## Volume per atom of BaSrNb2O6 (P4/mmm) as a function of biaxial strain in the (100) plane

Search for the biaxial strain in the (100) plane that brings the volume per atom of BaSrNb2O6 (P4/mmm) to 14.345 Å³, within 0.030 Å³. The values are calculated with PBE in Quantum ESPRESSO 7.5. Only the following settings are available: 0, +1, +2 and +3 %.

A first calculation at +1 % yields 13.921 Å³.

Because stretching a crystal usually gives it more volume and the current value is too low, the next setting to try is +2 %. This yields 14.133 Å³.

A straight line through the last two runs reaches the target at about +3.0 %. The nearest available setting is +3 %. It gives 14.345 Å³.

The target was 14.345 Å³. This result is within the tolerance, so the search ends.